**Band gap among crystals that contain nitrogen**

Among 11 crystals that contain nitrogen, the target is a band gap of 2.2 eV to within 0.2 eV. Calculations use r2SCAN+D3(BJ) in GPAW and treat one candidate at a time.

The table below lists the volume per atom of every candidate, taken from earlier calculations.

```
candidate    structure  volume per atom (Å³)
InBPN            P-6m2                  17.3
CdSiN2           P-6m2                  14.0
AlB6N7            Fmm2                   9.3
GaN        zinc blende                  11.6
Ba2N              R-3m                  35.3
B4PN3             R-3m                  11.1
InB3PN3           Pmm2                  12.3
BN            wurtzite                   5.8
MgSiN2            P3m1                  10.7
Ga3AlN4          P-43m                  11.3
AlB5N6           P-62m                   9.4
```

For crystals that contain nitrogen, earlier results indicate that the band gap is mostly smaller where the volume per atom is larger. The choice of candidates follows this trend.

First, B4PN3 is calculated. Its band gap is 2.9 eV.

That is too high, so a crystal with a larger volume per atom comes next: CdSiN2, with a volume per atom of 14.0 Å³. It gives 0.0 eV.

The last two results, on a straight line, place the target near a volume per atom of 11.8 Å³. We take GaN, the closest of the rest at 11.6 Å³, and obtain 2.2 eV.

This crystal fits the requirement within the tolerance, which completes the search after three runs.